**Searching crystals that contain cadmium for a given effective hole mass**

We're looking among 12 crystals that contain cadmium for one with an effective hole mass of 1.65 mₑ, to within 0.06 mₑ. We work through them one by one, using LDA in CP2K. From earlier calculations we already know the band gap for every candidate. The table lists them.

| candidate | structure | band gap (eV) |
|---|---|---|
| Cd5TeSeS3 | Imm2 | 0.35 |
| Zn2CdHgS4 | Pm | 0.68 |
| MgCd2S3 | P6_3mc | 1.40 |
| CdTiO3 | Imma | 1.92 |
| Zn3CdSeS3 | P3m1 | 1.24 |
| MgCd4Te3Se2 | I-4m2 | 0.67 |
| Mg2ZnCd2Te5 | R3m | 1.04 |
| MgZn2CdO4 | P3m1 | 0.51 |
| Zn4CdTe5 | I-4m2 | 1.21 |
| Cs2CdCl2F2 | P4/mmm | 3.19 |
| ZnCd2Te2Se | Imm2 | 0.54 |
| MgCdGe2O6 | R3 | 2.61 |

So to pick the next candidate, we lean on what earlier results show for crystals that contain cadmium: those with a larger band gap mostly have a larger effective hole mass.

1. Our first calculation is for Cd5TeSeS3, and it gives 0.15 mₑ.
2. This is too low. A crystal with a larger band gap is next. This is CdTiO3, with a band gap of 1.92 eV. It gives 1.69 mₑ.

That matches the target of 1.65 mₑ within the tolerance, so this crystal is the one we wanted.